Setting the density of AlGa2As3 (P3m1) through the biaxial strain in the (0001) plane

At which biaxial strain in the (0001) plane does the density of AlGa2As3 (P3m1) reach 4.55 g/cm³, within 0.01 g/cm³? PET-MAD-S 1.6 calculations in UPET answer this. Calculations are available only at the following settings: -1.2, 0, +1.2 and +2.4 %.

Starting at 0 %, the value comes out as 4.73 g/cm³. Because stretching a crystal usually lowers its density and the value so far is too high, +2.4 % is the setting to try next. It gives 4.55 g/cm³. The result meets the target of 4.55 g/cm³ within the tolerance, so no further run is needed. The search took two runs.